We seek the biaxial strain in the (010) plane at which the minimum direct gap of ZrHf2TiO8 (Cm) reaches 3.58 eV within 0.01 eV, using calculations with r2SCAN in VASP. Calculations are available only at -3, -2, -1 and 0 %.

The first run, at 0 %, gives 3.54 eV. With the first run at an end of the range and its value too low, the remaining candidates all lie on one side. -2 % comes next and yields 3.63 eV. A straight line through the last two runs reaches the target at about -0.9 %. The nearest available setting, -1 %, gives 3.58 eV. The target of 3.58 eV is thus met within tolerance, after three runs.

All runs described above are listed below in the order in which they were performed.

```
strain (%),minimum direct gap (eV)
0,3.54
-2,3.63
-1,3.58
```